Biaxial strain in the (001) plane as a control parameter for the Drude plasma energy of MgNi3C (Pm-3m)

Calculations with PBEsol in the unnamed code are used to locate the biaxial strain in the (001) plane at which MgNi3C (Pm-3m) has a Drude plasma energy of 3.48 eV, within 0.01 eV. Calculations are available only at -3, -2, -1 and 0 %.

The initial run is made at 0 % and gives 3.39 eV. A value that is too low at the extreme setting of the range leaves only one direction open. The search continued with -1 % and obtained 3.40 eV. This moved toward the target without reaching it. Continuing in the same direction to -2 % gives 3.45 eV. From a linear estimate through the last two points, the target lies at about -2.6 %. The next run therefore uses -3 % and gives 3.48 eV. The value falls within the tolerance, which ends the search after four runs.

All runs described in this section are collected in the following table, in the order in which they were performed.

| strain (%) | Drude plasma energy (eV) |
|---|---|
| 0 | 3.39 |
| -1 | 3.40 |
| -2 | 3.45 |
| -3 | 3.48 |